Value of the biaxial strain in the (111) plane for a chosen minimum direct gap in GaSb (zinc blende)

The minimum direct gap of GaSb (zinc blende) should reach 0.81 eV, within 0.02 eV. The biaxial strain in the (111) plane needed for this is found from TASK calculations in GPAW 26.7.0. Structural relaxation preceded these calculations and used r2SCAN. Calculations are available only at the following settings: -1.2, 0, +1.2 and +2.4 %.

Starting at +2.4 %, the value comes out as 0.40 eV. A value that is too low at an extreme setting leaves one direction open. The search moves to +1.2 %, which gives 0.57 eV.

By a linear estimate, the target lies at about -0.5 %. The next run uses the nearest available setting, 0 %, and gives 0.80 eV. This is within the tolerance, which ends the search after three runs.